Among 14 crystals that contain selenium, one with a density of 3.218 g/cm³, within 0.200 g/cm³, is wanted. The calculations are done with PBEsol+D3(BJ)+ATM in GPAW, candidate by candidate. For every candidate, the mean atomic mass is already known. It is given in the following table.

\begin{tabular}{lrr}
\hline
candidate & structure & mean atomic mass (u) \\
\hline
WSeS & P-3m1 & 98 \\
TiSe & NiAs type & 63 \\
PtTeSe & P3m1 & 134 \\
TiSe & P4/nmm & 63 \\
SnSeS & P3m1 & 77 \\
TiTeSe & P3m1 & 85 \\
Li2Se & antifluorite & 31 \\
Zn2SeS & P-4m2 & 60 \\
ZnSe & zinc blende & 72 \\
MgSe & rock salt & 52 \\
PtSe2 & CdI2 type & 118 \\
CdSe & wurtzite & 96 \\
Cd2SeS & P3m1 & 84 \\
TaSeS & P3m1 & 97 \\
\hline
\end{tabular}

We can narrow the search with a trend seen in earlier results for crystals that contain selenium: those with a higher mean atomic mass mostly also have a higher density.

First, we calculate TiTeSe. The result is 6.566 g/cm³. That is too high. Moving to a lower mean atomic mass, we take Li2Se, whose mean atomic mass is 31 u. Its result is 3.081 g/cm³. That is close enough to 3.218 g/cm³, and the search among the crystals is complete.